The aim was to find the biaxial strain in the (11-20) plane for which SiO2 (P3_121) has a band gap of 5.710 eV, to a tolerance of 0.010 eV. Calculations were carried out with PBE in Quantum ESPRESSO. Runs are available at 0, +1, +2 and +3 % and at no other settings.

We began at 0 %, which yielded 5.741 eV.

An extreme setting was used for the first run, and its value exceeded the target. The remaining candidates therefore all lay to one side of it. Moving to +2 % gave 5.598 eV.

As the target lies between the values at 0 % and +2 %, a calculation at +1 % followed. This gave 5.678 eV.

Although the target of 5.710 eV is bracketed by the results for 0 % and +1 %, two neighbouring settings, neither lies within the tolerance, so the search stops without a match. The closest result is 5.741 eV, obtained with 0 %. Interpolating linearly, the target would be reached at roughly +0.5 %.